# Which strain along [010] under uniaxial stress gives the volume per atom we want for Ga3InAs3P (Pmm2)

For Ga3InAs3P (Pmm2) we search for the strain along [010] under uniaxial stress that gives a volume per atom of 24.003 Å³ within 0.040 Å³. Each run is a PBE calculation in ABINIT. Runs are possible only at -3, -1.5, 0, +1.5 and +3 %.

We start at 0 % and get 24.407 Å³. The value so far is too high. Since stretching a crystal usually gives it more volume, the next setting to try is −1.5 %, which gives 24.207 Å³.

From the last two runs, a straight line predicts the target at roughly −3.0 %. The nearest setting on offer is −3 %. It yields 24.001 Å³. The result lies within the tolerance, and we stop the search at this point.

The runs described above are listed below in the order in which they were made.

| strain (%) | volume per atom (Å³) |
|---|---|
| 0 | 24.407 |
| −1.5 | 24.207 |
| −3 | 24.001 |